### Search over biaxial strain in the (010) plane for a chosen minimum direct gap of BaSn2PbS4 (C2/m)

At which biaxial strain in the (010) plane does the minimum direct gap of BaSn2PbS4 (C2/m) reach 1.16 eV, within 0.01 eV? I answer this with r2SCAN calculations in GPAW 26.7.0. Before these calculations, I relaxed the crystal structures with PBEsol. The available settings are 0, +0.5, +1 and +1.5 %. I cannot run the calculation at any other value.

My first run is at 0 % and gives 1.11 eV. Because the first run, at the end of the range, gave a value that was too low, I could only move in one direction. I chose +1 % and obtained 1.20 eV. A straight line through the last two runs reaches the target at about +0.56 %. The nearest available setting is +0.5 %, which gives 1.16 eV. With that, the target is met and no further runs are needed.